The aim is an electron affinity of 1.210 eV for KCl (rock salt), within 0.006 eV, and the setting to vary is the thickness of a film with (110) faces. Each run is an HSE06@PBE calculation in GPAW 26.7.0. The crystal structures had been relaxed beforehand with a different method, r2SCAN. Runs are possible at 6.6, 8.8, 11 and 13.3 Å, and at no other settings.

At 13.3 Å I obtain 1.170 eV.
My first run used a setting at one end of the range, and the value came out too low. That leaves settings on one side only, so I try 8.8 Å next, which gives 1.213 eV.
That is within the tolerance, so I stop here.